## Finding the pressure that gives SiO2 (P3_221) a wanted minimum direct gap

Here we search for the pressure that gives SiO2 (P3_221) a minimum direct gap of 6.16 eV, within 0.01 eV, using PBEsol in the unnamed code. The choice is limited to 0, 1.5, 3 and 6 GPa, the only settings at which runs can be made.

The first run, at 0 GPa, gives 6.01 eV. The first result, taken at an end of the range, was too low. That leaves settings on one side only, so we go on with 1.5 GPa, which yields 6.10 eV.

Draw a straight line through the last two results: it hits the target near 2.5 GPa. The nearest setting we can use is 3 GPa, and it gives 6.15 eV. The result is within the tolerance, so no more runs are needed. The search took three runs.

For reference, the table gives every run in the order in which it was done.

```
pressure (GPa)  minimum direct gap (eV)
0                                  6.01
1.5                                6.10
3                                  6.15
```